At which pressure does the lattice parameter a of CaMg3Se4 (Cm) come to 13.658 Å, within 0.020 Å? This question is answered here with LDA calculations in CP2K. Only the settings 0, 1, 2 and 3 GPa were available for the runs.

Starting at 2 GPa, the calculation returns 13.717 Å. It is known that pressure usually shortens the lattice parameters. As the current value was too high, this pointed towards 3 GPa, and that run returned 13.667 Å. This value is sufficiently close to the target, and so no further runs were needed.